This page records a search among 9 films that contain aluminium for an electron affinity of 4.65 eV, within 0.04 eV. Each candidate is calculated in turn with HSE06@PBE in GPAW 26.7.0. The calculations were done on structures that had previously been relaxed with r2SCAN. For reference, band gap is listed below for all candidates, taken from calculations made earlier.

| candidate | crystal structure | film | band gap (eV) |
|---|---|---|---|
| AlInAsP(100) | Pmn2_1 | 8.2 Å | 2.1 |
| Al2GaAs3(010) | Imm2 | 18.3 Å | 1.6 |
| Al2Ge2O7(001) | C2/c | 4.6 Å | 5.1 |
| GaAlN2(11-20) | P3m1 | 7.9 Å | 3.4 |
| Li3AlGa2Se3S3(010) | Cm | 11.0 Å | 3.0 |
| AlAs(11-20) | wurtzite | 6.0 Å | 1.8 |
| AlInSbP(11-20) | R3m | 10.7 Å | 1.4 |
| Al2InP3(100) | Imm2 | 5.9 Å | 1.3 |
| AlGa3As2P2(010) | Cm | 9.8 Å | 1.5 |

For films that contain aluminium, earlier results indicate that the electron affinity is mostly smaller when the band gap is larger. This trend was applied when selecting candidates.

1. First, Al2GaAs3(010) is tried, giving 3.93 eV.
2. With the result below the target, AlInSbP(11-20) is calculated next, as its band gap of 1.4 eV is smaller. This yields 3.94 eV.
3. The value lies below the target, and a candidate with a smaller band gap is taken: Al2InP3(100) (1.3 eV), which gives 4.67 eV.

The search is complete at this point. The crystal sought is this one, found after three runs.